This search looked for the share of Ta replaced by Hf that gave TaC (rock salt) a density of 13.416 g/cm³, within 0.090 g/cm³. The density was calculated with PBE, using ABINIT. Runs were possible only at the settings 0, 25, 50, 75 and 100 %, so the calculations were limited to these values.

The search began at 100 %, with a result of 12.563 g/cm³.

With the first result too low at the outermost setting, only one direction was left to search. I then ran 50 %, and it gave 13.469 g/cm³.

This was within the tolerance of the target, so the search ended.

By interpolating between the runs, I estimated that exactly 13.416 g/cm³ would be reached at about 52.9 %.